Among 11 crystals of space group Pnma that contain oxygen, I looked for one with a formation energy of -0.84 eV/atom (within 0.09 eV/atom), calculating candidates one by one with PBEsol in ABINIT.

The volume per atom of each candidate is known from earlier calculations and is listed below.

```
candidate,volume per atom (Å³)
LiScO2,11.46
NaLiO,9.90
NaTaO3,11.69
SrZrO3,13.64
Li2HClO,14.49
RbLiO,16.63
MgGeO3,9.25
KClO3,17.33
TiO2,16.49
Li2HIO,18.70
CsClO3,22.26
```

Earlier results for crystals of space group Pnma that contain oxygen show that those with a larger volume per atom mostly also have a higher formation energy, and this is used to guide the choice of candidates.

The calculation for MgGeO3, the first candidate, gives -2.13 eV/atom.

Too low, so Li2HClO was next, as its volume per atom of 14.49 Å³ is larger. The result was -1.72 eV/atom.

That is too low, so the next candidate should have a larger volume per atom: Li2HIO, at 18.70 Å³. It gave -1.54 eV/atom.

Since the result is below the target, I chose a crystal with a larger volume per atom, namely CsClO3 (22.26 Å³), which gave -0.85 eV/atom.

This is the crystal in question, and the search ends after four runs.